# Finding the biaxial strain in the (010) plane that gives Al3GaO6 (Cm) the minimum direct gap we want

I searched for the biaxial strain in the (010) plane at which the minimum direct gap of Al3GaO6 (Cm) is 6.246 eV, give or take 0.020 eV, using HSE06@PBE in GPAW. Before these calculations, I relaxed the structures with PBEsol. Keep in mind that the calculations can only be done at -4.5, -3, -1.5 and 0 %.

I started at 0 %, which gave 5.976 eV. After the first result came back too low at an end of the range, the search could only go one way. -3 % was next in line and returned 6.237 eV. Since that falls inside the tolerance, no further runs were needed. In total it took two runs.